Runs with PBEsol in VASP were used to locate the strain along [010] under uniaxial stress at which the band gap of Li2BeSiO4 (Pc) equals 5.919 eV to within 0.006 eV. The set of possible settings is fixed: 0, +0.75, +1.5 and +2.25 %.

I started at 0 %, which gives 5.963 eV. The opening run was at the limit of the settings and gave too high a value. All other settings are therefore on the same side, and +1.5 % came next. It returned 5.878 eV. From the last two runs, a linear estimate lands at about +0.78 %. At +0.75 %, the closest setting available, the result is 5.921 eV. That result is within the tolerance of the target, which ends the search.